Which of 8 crystals that contain lutetium has a formation energy of -2.997 eV/atom, within 0.070 eV/atom? I calculate the formation energy with PBE in Quantum ESPRESSO 7.5, one candidate at a time.

From earlier calculations I already have the mean nearest-neighbour distance for every candidate:

```
candidate           mean nearest-neighbour distance (Å)
LaLuS3 (P2_1/m)                                   2.735
LuYAl2O6 (I-42m)                                  1.963
KLuTeS (R3m)                                      2.946
LuYAl2O6 (R32)                                    1.960
LuScS3 (R-3c)                                     2.477
LaLuTi2O6 (P4/mmm)                                2.096
LuScAl2O6 (P4/mmm)                                1.978
NaLuBiI (P4/mmm)                                  3.108
```

In earlier results for crystals that contain lutetium, the formation energy was mostly higher when the mean nearest-neighbour distance was larger. This guides the search.

1. The search begins with KLuTeS. Its formation energy is -1.583 eV/atom.
2. Too high, so I move to a smaller mean nearest-neighbour distance and pick LaLuTi2O6 (2.096 Å). The result is -3.004 eV/atom.

With this crystal the search is complete after two runs.